Which pressure gives Pd3Pt2Si3Ge2 (P3m1) a lattice parameter a of 3.6554 Å, within 0.0070 Å, is the question here, and calculations with PBEsol in VASP settle it. We restrict the runs to 0, 2.5, 5 and 10 GPa, and no intermediate settings are computed.

The first run, at 0 GPa, gives 3.6747 Å. The current result is too high, and pressure usually shortens the lattice parameters. The next run therefore uses 5 GPa and yields 3.6104 Å. Drawing a straight line through the two latest results puts the target near 1.5 GPa. At 2.5 GPa, the closest setting on offer, the result is 3.6405 Å. The neighbouring settings 0 GPa and 2.5 GPa give results on either side of 3.6554 Å, but neither falls within the tolerance. The closer of the two is 2.5 GPa, with 3.6405 Å. A straight line between the two results reaches the target at about 1.4 GPa.